## Finding the biaxial strain in the (100) plane that gives Ti6CN5 (C2/m) a target volume per atom

I look for the biaxial strain in the (100) plane at which the volume per atom of Ti6CN5 (C2/m) comes to 9.847 Å³, within 0.020 Å³, using r2SCAN in VASP 6.6.1. My calculations cover 0, +0.75, +1.5 and +2.25 % and nothing else.

At 0 %, the first result is 9.633 Å³. So far the result is too low, and stretching a crystal usually gives it more volume. I therefore tried +0.75 % next and got 9.735 Å³. A linear estimate gives about +1.57 %. The nearest setting to that is +1.5 %, where the result is 9.838 Å³. It meets the target of 9.847 Å³ within the tolerance, so I made no further runs.

All runs mentioned so far are summarized below, in the order they were done.

| strain (%) | volume per atom (Å³) |
|---|---|
| 0 | 9.633 |
| 0.75 | 9.735 |
| 1.5 | 9.838 |